Which of the 9 crystals that contain manganese has a maximum atomic spin moment of 1.97 μB, within 0.08 μB? We calculate the maximum atomic spin moment of one candidate after another with optB88-vdW in VASP. The crystal structures had been relaxed beforehand with a different method, PBE. Each candidate has already had its density of states near the Fermi level calculated, and these earlier results are summarised below.

\begin{tabular}{lrr}
\hline
candidate & structure & DOS within 0.2 eV of the Fermi level (states/eV per atom) \\
\hline
Mn2Ni5 & Immm & 1.10 \\
MnFe2Co & Imm2 & 1.05 \\
MnCoNi5Pt & Pmmm & 1.31 \\
Mn6AlGaC2 & Fm-3m & 0.76 \\
MnAl4Ag & I4/mmm & 0.42 \\
MnAl4Cu & I422 & 0.40 \\
MnCoNi2 & F-43m & 1.56 \\
MnAl4Au & I422 & 0.43 \\
MnCoRu2 & Imm2 & 1.25 \\
\hline
\end{tabular}

Within crystals that contain manganese, those with a higher density of states near the Fermi level have in earlier results mostly shown a larger maximum atomic spin moment, so the density of states near the Fermi level serves as a guide when choosing among the candidates. Beginning with MnCoNi2, we find a maximum atomic spin moment of 3.12 μB. Since the result is above the target, we turn to a crystal with a lower density of states near the Fermi level, namely Mn2Ni5 (1.10 states/eV per atom). It gives 3.34 μB. The result for Mn2Ni5 moved away from the target, against the rule of thumb, so the density of states near the Fermi level is not all that counts. The search continues nonetheless. Since the result is above the target, we turn to a crystal with a lower density of states near the Fermi level, namely MnAl4Au (0.43 states/eV per atom). It gives 2.01 μB. The search is thus finished after three runs, since this crystal is the one we set out to find.